Goal: find, among 9 crystals of space group Amm2 that contain silver, a crystal whose maximum zone-centre phonon frequency without LO shift is 239.3 cm⁻¹ give or take 20.0 cm⁻¹. Method: SevenNet-0, code: SevenNet, one crystal per run.

Each candidate's mean atomic mass is known in advance and given below.

<table>
<tr><th>candidate</th><th>mean atomic mass (u)</th></tr>
<tr><td>NaTa2AgO6</td><td>59</td></tr>
<tr><td>Cu2AgSn</td><td>88</td></tr>
<tr><td>Ag2Au2TeSe</td><td>136</td></tr>
<tr><td>Cu3Ag3Sn2</td><td>94</td></tr>
<tr><td>Ag2Au2SeS</td><td>120</td></tr>
<tr><td>YVCoAg</td><td>77</td></tr>
<tr><td>Ag2Au2SeO</td><td>117</td></tr>
<tr><td>La2AgSi3Ge3</td><td>76</td></tr>
<tr><td>Na2CuAgO4</td><td>35</td></tr>
</table>

Earlier results for crystals of space group Amm2 that contain silver show that those with a higher mean atomic mass mostly have a lower maximum zone-centre phonon frequency without LO shift. We use this to guide the choice among the candidates.

For La2AgSi3Ge3, the first candidate, the maximum zone-centre phonon frequency without LO shift is 350.8 cm⁻¹. Too high. The next candidate is Cu3Ag3Sn2, with a higher mean atomic mass of 94 u, and it gives 171.6 cm⁻¹. Drawing a straight line through the last two points, we expect the target near a mean atomic mass of 87 u. So we take Cu2AgSn (88 u) and get 191.7 cm⁻¹. Below target, so we go to YVCoAg, whose mean atomic mass is lower at 77 u. Result: 250.0 cm⁻¹. That is within the tolerance, so this is the crystal we were looking for.